We look for the biaxial strain in the (0001) plane at which Na3LiS4 (P-3m1) has a mean nearest-neighbour distance of 2.469 Å, within 0.002 Å, using PBEsol in GPAW. The set of possible settings is limited to -2.4, -1.2, 0, +1.2 and +2.4 %.

Our first run is at 0 %. It yields 2.491 Å. Because stretching a crystal usually moves its atoms apart, a value that is too high calls for -1.2 % next. This run gives 2.479 Å. A straight line through the last two runs reaches the target at about -2.2 %. The nearest available setting is -2.4 %, which gives 2.468 Å. That is close enough to the target of 2.469 Å, and the search stops.